## Picking from crystals that contain phosphorus the crystal closest to a target band gap

Which of these 9 crystals that contain phosphorus has a band gap of 0.9 eV, within 0.1 eV? We find out by calculating one candidate after another with PBEsol+D3 in GPAW. All structures were first relaxed with r2SCAN. The calculations here then started from them.

Known beforehand, the mean atomic mass of the candidates:

| candidate | structure | mean atomic mass (u) |
|---|---|---|
| Mg3Si2GeP6 | C2 | 32.3 |
| Zn3Si2GeP6 | C2 | 42.6 |
| Al6PN5 | Cm | 21.9 |
| AlInP2 | I-42d | 50.9 |
| AlGa4As4P | Imm2 | 63.7 |
| AlP | zinc blende | 29.0 |
| AlIn7Sb2P6 | Pm | 78.8 |
| Ag3PSe4 | Pmn2_1 | 83.8 |
| In4SbAs2P | Pm | 95.2 |

Among crystals that contain phosphorus, a higher mean atomic mass has mostly gone with a smaller band gap in earlier results, so the search uses that.

We start with Ag3PSe4, which gives 0.4 eV. Too low. So next a crystal with a lower mean atomic mass: AlGa4As4P, whose mean atomic mass is 63.7 u. It gives 0.9 eV. This crystal meets the condition, and the search ends here.